The goal is a mean nearest-neighbour distance of 2.1774 Å for Ba2ZrTiO6 (P4/mmm), within 0.0005 Å. We look for the strain along [110] under uniaxial stress that gives it. The runs use rigid-ion Morse in LAMMPS. Nothing between the listed points is computed. The available settings are -1.5, 0, +1.5 and +3 %.

The first run is at +1.5 %. It gives 2.1842 Å. Right now we are too high. From physics, stretching a crystal usually moves its atoms apart. So the next run should use 0 %. That run gives 2.1807 Å.

A linear estimate from the last two points puts the target near -1.4 %. We run at -1.5 %, the closest available setting. That gives 2.1777 Å. That is close enough to the target. The search took three runs.